Goal: a maximum atomic spin moment of 0.73 μB (tolerance 0.04 μB) among 8 crystals that contain nitrogen. Method: PBE+D3(BJ) in VASP, one candidate per run.

From earlier calculations I already have the mean nearest-neighbour distance for every candidate, as shown in the following table.

| candidate | structure | mean nearest-neighbour distance (Å) |
|---|---|---|
| LiVBrN | P-6m2 | 2.1942 |
| VSbN2Cl2 | R3m | 2.2439 |
| ZnNiBrN | R3m | 2.2278 |
| TiN | I4/mmm | 2.0533 |
| LiVNCl | P-6m2 | 2.1365 |
| VBiBr2N2 | Amm2 | 2.4349 |
| CuSe2C2N2 | P-1 | 1.4521 |
| VBrN | P-3m1 | 2.2126 |

Earlier results for crystals that contain nitrogen show that those with a larger mean nearest-neighbour distance mostly have a larger maximum atomic spin moment. I use this to guide the choice.

1. I began with VBrN, whose maximum atomic spin moment I calculated as 0.80 μB.
2. Since the value exceeds the target, I took LiVBrN, whose mean nearest-neighbour distance is smaller at 2.1942 Å. The result was 0.80 μB.
3. To bring the value down, I picked LiVNCl, with a smaller mean nearest-neighbour distance (2.1365 Å), and got 0.73 μB.

This is the crystal the search was meant to find, and no further candidates need checking.